For WMoSe4 (P-6m2), we search for the biaxial strain in the (0001) plane that gives a minimum direct gap of 1.581 eV within 0.020 eV, calculating each setting with TASK in GPAW. The structures used here were not relaxed with the same method: they had been relaxed with PBE+D3(BJ) beforehand. Keep in mind that calculations are available only at -1.6, -0.8, 0, +0.8 and +1.6 %, so the answer has to be one of these settings.

The calculation at 0 % comes out at 1.482 eV.

The value is below the target. With only one point we cannot yet tell the direction, so we try +0.8 %, which gives 1.393 eV.

The linear estimate through the last two runs is about -0.89 %. At -0.8 %, the nearest setting available, the result is 1.576 eV.

This meets the target of 1.581 eV within the tolerance, so no further runs are needed.